Looking through crystals of space group F-43m for the right density

We have 12 crystals of space group F-43m and want one whose density is 12.3 g/cm³, give or take 0.2 g/cm³. The density is calculated with PBE in VASP 6.6.1, one candidate at a time. Here is the mean atomic mass of each candidate, which we already know:

| candidate | mean atomic mass (u) |
|---|---|
| HfRu5 | 113.97 |
| ZrB4C2 | 22.64 |
| ScAl4N | 27.82 |
| Si15Ge | 30.87 |
| Y2C5 | 33.98 |
| Li5BiS | 39.39 |
| Mg7Te | 37.22 |
| NdAgO4 | 52.68 |
| Sc4InSb | 69.40 |
| ZnS7 | 36.23 |
| AlH5 | 5.34 |
| Si5Se | 36.57 |

Earlier results for crystals of space group F-43m show that those with a higher mean atomic mass mostly have a higher density. We use this to guide the choice.

First up is NdAgO4, with a density of 7.4 g/cm³. Since we fell short, the next candidate is HfRu5, whose mean atomic mass is higher at 113.97 u. It comes out at 12.2 g/cm³. This crystal meets the target of 12.3 g/cm³, which completes the search.